# Tuning the maximum zone-centre phonon frequency without LO shift of ZrHf3O8 (P-4m2) by biaxial strain in the (110) plane

We want the biaxial strain in the (110) plane that brings the maximum zone-centre phonon frequency without LO shift of ZrHf3O8 (P-4m2) to 667.70 cm⁻¹, give or take 2.00 cm⁻¹. Calculations with PBEsol, run in VASP, are used to find it. The set-up allows -3, -2, -1 and 0 % only, so any answer has to come from one of these.

Starting at -3 %, the result is 711.70 cm⁻¹.

Value too high on the first run, at the limit of the range. With only one side left to try, -2 % is the obvious next step. It returns 693.31 cm⁻¹.

On a straight line through the last two results, the target would lie at about -0.6 %. The nearest setting to hand is -1 %. It gives 675.48 cm⁻¹.

Going the right way, though not yet far enough. At 0 % the result is 668.56 cm⁻¹.

That is within the tolerance of the target, so the search stops here after four runs.